The search concerns 12 crystals of space group Amm2 that contain carbon. The aim is to find one with a maximum zone-centre phonon frequency without LO shift of 499 cm⁻¹ ± 8 cm⁻¹, calculating the candidates one at a time with MACE-MPA-0 in MACE 0.3.16. Values of the bulk modulus from earlier calculations are given below for all candidates.

\begin{tabular}{lr}
\hline
candidate & bulk modulus (GPa) \\
\hline
TaW2CN2 & 394 \\
GeSn4C3 & 114 \\
Ti3VCN3 & 270 \\
Zr3VCN3 & 227 \\
GePb4C3 & 67 \\
Ti4Cr4CN7 & 177 \\
Hf3VCN3 & 251 \\
Ta2VCN2 & 267 \\
Ge7C & 71 \\
W3MoC4 & 459 \\
Ta2NbCN2 & 284 \\
WMo4C5 & 387 \\
\hline
\end{tabular}

Among crystals of space group Amm2 that contain carbon, a higher bulk modulus has mostly gone with a higher maximum zone-centre phonon frequency without LO shift in earlier results. The choice of candidates follows this.

Ti3VCN3 is calculated first and gives a maximum zone-centre phonon frequency without LO shift of 637 cm⁻¹.

To bring the value down, a candidate with a lower bulk modulus is taken: Ge7C, at 71 GPa. The result is 444 cm⁻¹.

By a linear estimate from the last two results, the target corresponds to a bulk modulus near 128 GPa. GeSn4C3, with 114 GPa, is the closest remaining candidate and gives 502 cm⁻¹.

This is the crystal sought. The search ends after three runs.